The aim is to find the strain along [001] under uniaxial stress at which ScTlF4 (P4/mmm) has a mean nearest-neighbour distance of 2.1809 Å, within 0.0006 Å. The runs were made with PBEsol in Quantum ESPRESSO. The choice is limited to 0, +1, +2 and +3 %, since these are the only settings at which runs can be made.

Starting at 0 %, the calculation gives 2.1773 Å. It is known that stretching a crystal usually moves its atoms apart. As the value obtained so far is too low, the search moves to +2 %, and the result there is 2.1853 Å. Drawing a straight line through the two latest points puts the target at roughly +0.9 %. At +1 %, the nearest available setting, the result is 2.1813 Å. The target, 2.1809 Å, is reached within the tolerance, so the search ends.

All runs from the preceding steps appear in the table below, kept in the order in which they were made.

| strain (%) | mean nearest-neighbour distance (Å) |
|---|---|
| 0 | 2.1773 |
| 2 | 2.1853 |
| 1 | 2.1813 |